I tried to determine the pressure at which Cs3I2Br (C2/m) reaches a density of 5.110 g/cm³, allowing a deviation of 0.060 g/cm³. All runs were done with PBEsol in GPAW. My calculations are limited to the settings 0, 1.5, 3 and 6 GPa.

The first calculation was at 0 GPa, and the result was 4.663 g/cm³. Because pressure raises the density, and my value was too low, I tried 3 GPa next and obtained 5.413 g/cm³.

The straight line through the two most recent points meets the target at about 1.8 GPa, so I chose 1.5 GPa as the nearest possible setting. This gave 5.090 g/cm³. The result is within the tolerance, which ended the search after three runs.